At which thickness of a film with (110) faces does the band gap of HgTe (zinc blende) reach 0.779 eV, within 0.010 eV? We answer this with MS2 calculations in VASP. The geometries were taken from an earlier relaxation with r2SCAN. Only the settings 6.9, 9.2, 11.5 and 13.8 Å are available, so the search is limited to these values.

We start at 6.9 Å and get 0.813 eV. The value from the first run, made at the extreme setting, is too high. With only one direction left, we take 9.2 Å next. The result is 0.783 eV. That is within the tolerance, and the search ends after two runs.